### How uniaxial strain along z controls the shortest interatomic distance of Al2O3 (corundum)

For Al2O3 (corundum), the shortest interatomic distance depends on uniaxial strain along z. Which value gives 1.846 Å, within 0.001 Å? PBEsol calculations in the unnamed code decide. We may pick from -3, -2.25, -1.5, -0.75 and 0 %. No other setting can be run.

First try: -1.5 %. This gives 1.853 Å. Here the result is too high. It is known that stretching a crystal usually moves its atoms apart. Following this, we try -2.25 %. It yields 1.850 Å. By a straight line through the last two points, the target lies at about -3.25 %. The run at -3 %, the nearest setting, gives 1.846 Å. That is close enough to 1.846 Å. The search stops after three runs.